# Selecting one of the crystals that contain bismuth by its band gap

In this section, 14 crystals that contain bismuth were searched for one with a band gap of 0.81 eV to within 0.05 eV. The runs were made one after another with r2SCAN+D3(BJ) in VASP.

The table below lists the formation energy of the candidates, taken from earlier calculations.

```
candidate            formation energy (eV/atom)
Zn3Bi2S2Cl8 (C2/m)                       −1.080
Bi4Sb4TeSe5S6 (Pm)                       −0.361
BiSbTeSe2 (Cm)                           −0.311
Bi6Te7Se2 (C2/m)                         −0.292
BiI (rock salt)                           0.154
BiSbTe2Se (Pm)                           −0.249
InBi3Se6 (R-3m)                          −0.492
Bi2Sb2Te5Se (C2/m)                       −0.224
Cu2Bi2SeSO2 (P4mm)                       −0.800
Bi8PSe3 (P3m1)                           −0.059
Bi6Te3Se4S2 (Cm)                         −0.345
Bi3Sb3Te3Se4S2 (P1)                      −0.272
BiSbSe2S (P2/m)                          −0.378
Bi4TeSe (P-3m1)                          −0.147
```

Among crystals that contain bismuth, a higher formation energy had mostly gone with a smaller band gap in earlier results. The choice of candidates followed this trend.

1. The first crystal calculated was Bi4Sb4TeSe5S6. Its band gap came out at 0.35 eV.
2. Too low a value led to BiSbSe2S, whose formation energy of −0.378 eV/atom was lower. The calculation gave 0.32 eV.
3. The calculation for BiSbSe2S went against the rule of thumb and led away from the target. Evidently more than the formation energy mattered. The search went on. Since the result was too low, the search moved to InBi3Se6, a crystal with a lower formation energy of −0.492 eV/atom. Its value was 0.78 eV.

It was thus the crystal that had been looked for, with a result matching the target of 0.81 eV.